### The band gap of crystals that contain calcium and the selection of a candidate

We looked for a crystal with a band gap of 9.3 eV, within 0.4 eV, among 13 crystals that contain calcium. Each candidate was calculated in turn with HSE06 in PySCF. Relaxation of the crystal structures had been carried out earlier, with PBEsol. The values of the mean atomic mass, known in advance for each candidate, are collected below.

\begin{tabular}{lrr}
\hline
candidate & structure & mean atomic mass (u) \\
\hline
Ca3SnSe & Pm-3m & 63.58 \\
SrCaO2 & P-6m2 & 39.92 \\
CaGe2 & CdI2 type & 61.78 \\
CaS & rock salt & 36.07 \\
CaTe & rock salt & 83.84 \\
SrCaO2 & P4/mmm & 39.92 \\
Ca2TeSe & P4/mmm & 71.68 \\
Ca4Te3Se & Pm-3m & 77.76 \\
CaF2 & fluorite & 26.02 \\
CaO & rock salt & 28.04 \\
CaLiF3 & cubic perovskite & 20.80 \\
CaSnTe2 & P4/mmm & 103.50 \\
Ca4TeS3 & Pm-3m & 48.01 \\
\hline
\end{tabular}

For crystals that contain calcium, earlier work had found that the band gap tended to be smaller when the mean atomic mass was higher. This served as a guide in choosing candidates. The search began with CaO, which gave 5.2 eV. This was too low, so a crystal with a lower mean atomic mass was taken next: CaLiF3, whose mean atomic mass was 20.80 u. It gave 9.3 eV. It was thus the crystal that had been looked for, with a result matching the target of 9.3 eV.